Calculations with PBEsol in VASP were used to establish at which biaxial strain in the (100) plane the density of MnN (I4/mmm) comes to 6.631 g/cm³, with a tolerance of 0.020 g/cm³. Runs can be carried out at -2, -1, 0, +1 and +2 % and at no other settings.

An initial calculation at 0 % resulted in 6.717 g/cm³.

As the result is too high and stretching a crystal usually lowers its density, the search was moved accordingly. With +1 %, 6.625 g/cm³ was obtained.

The target of 6.631 g/cm³ is thereby met within the tolerance, and the search was stopped.